### A screen of crystals that contain tungsten by density

The question here is which of 17 crystals that contain tungsten reaches a density of 12.4 g/cm³, give or take 0.4 g/cm³. We calculated the density one candidate at a time, using r2SCAN in VASP.

The table below lists the mean atomic mass of each candidate, which we already know.

| candidate | structure | mean atomic mass (u) |
|---|---|---|
| ZrTiW12 | Cmmm | 167.5 |
| MgCdWGeO6 | R3 | 48.9 |
| Al5W | P6_322 | 53.1 |
| NbCo4W | P-6m2 | 85.4 |
| Sr2CoWO6 | I4/m | 51.4 |
| WMo3 | P2_1/m | 117.9 |
| TaW3Mo2 | Cm | 154.1 |
| TiAl3Co3W | R-3m | 61.2 |
| Ca2NiWO6 | I4/m | 41.9 |
| ZrW6 | Fmmm | 170.6 |
| Ca3WO6 | Fm-3m | 40.0 |
| WSiGe | Amm2 | 94.9 |
| WSnSe4 | Imma | 103.1 |
| Cr3W2N5 | P-6m2 | 59.4 |
| WAs2 | Cmc2_1 | 111.2 |
| W3Mo5N8 | P-6m2 | 71.5 |
| AuW | CsCl type | 190.4 |

For crystals that contain tungsten, a higher mean atomic mass usually goes along with a higher density, based on earlier results. This helped us choose the next candidate. We started with TaW3Mo2, which gives 15.8 g/cm³. The value is above the target, so we picked WMo3, which has a lower mean atomic mass (117.9 u). Its result is 12.2 g/cm³. This crystal fits the target of 12.4 g/cm³, and the search ends after two runs.